Setting the mean nearest-neighbour distance of CdS (zinc blende) by varying the share of S replaced by Se

For CdS (zinc blende), we look for the share of S replaced by Se that brings the mean nearest-neighbour distance to 2.64 Å, within 0.01 Å. The runs are done with PET-MAD-S 1.6+D3(BJ) in UPET 0.3.1. Runs can only be done at 0, 25, 50, 75 and 100 %. Nothing in between is available.

At 25 %, the first calculation yields 2.55 Å. The first value lies below the target. Which way to move is not yet known, so a second run follows at 50 %, with 2.57 Å. The last step went the right way but not far enough, so the next run is at 75 %. It gives 2.58 Å. The target is still ahead in the same direction. At 100 %, the result is 2.64 Å. This lies within the tolerance, and the search ends.